Finding the biaxial strain in the (10-10) plane that gives Ba2LaTaO6 (R-3) its target maximum zone-centre phonon frequency without LO shift

The question for Ba2LaTaO6 (R-3) is at which biaxial strain in the (10-10) plane its maximum zone-centre phonon frequency without LO shift reaches 775.5 cm⁻¹, within 2.0 cm⁻¹. We answer it with HSE06 calculations in the unnamed plane-wave code. The settings available for runs are -2.4, -1.2, 0, +1.2 and +2.4 %, and only those.

First up is -1.2 %, giving 800.7 cm⁻¹. Since the result is too high and a single run gives no direction, we add a run at 0 %, which gives 794.5 cm⁻¹. From the last two runs, a linear estimate lands at about +3.7 %. The closest setting we can use is +2.4 %. Result: 775.8 cm⁻¹. That is inside the tolerance, so the search stops here after three runs.